**A wanted mean nearest-neighbour distance among crystals of three elements: search notes**

Among 10 crystals of three elements, I want the one whose mean nearest-neighbour distance comes to 2.6819 Å within 0.0400 Å. The mean nearest-neighbour distance is calculated with PET-OMAD-S in UPET, candidate by candidate. The mean atomic mass of each candidate, known before the search:

```
candidate           mean atomic mass (u)
AlB2As3 (I-4m2)                    45.56
TeSeO6 (P6/mmm)                    37.82
SiGe2Sn5 (R3m)                     95.86
Al2Ga3P5 (I-4m2)                   41.80
La2ScTl9 (P-3m1)                  180.18
Zr2NbN3 (P-3m1)                    52.90
LiAg2Si (Heusler)                  62.69
CsCdBr3 (P6_3/mmc)                 97.01
TiCoSi (Pnma)                      44.96
MgZn2N2 (P-3m1)                    36.62
```

Among crystals of three elements, a higher mean atomic mass has mostly gone with a larger mean nearest-neighbour distance in earlier results, so I let the mean atomic mass guide my choice.

For CsCdBr3, the first candidate, the mean nearest-neighbour distance is 2.9753 Å. Too high. I switch to a lower mean atomic mass, choosing LiAg2Si at 62.69 u: 2.6704 Å. That is the one. I stop here.